This section determines the share of Sb replaced by P at which Al5In2Sb6As (Cm) attains a lattice parameter c of 9.961 Å, within 0.050 Å, using PET-MAD-S 1.6 calculations carried out in UPET. Calculations are available at 0, 33.3, 50, 83.3 and 100 % and at no other settings.

At 33.3 %, the starting point, the result is 10.437 Å. The value exceeds the target, but one run alone does not reveal which way the setting should change. A second run at 0 % gives 10.748 Å. Drawing a straight line through the two latest points, one expects the target at roughly 84 %. At 83.3 %, the nearest setting available, the calculation gives 9.935 Å. That is close enough to the target of 9.961 Å, so no further run is needed.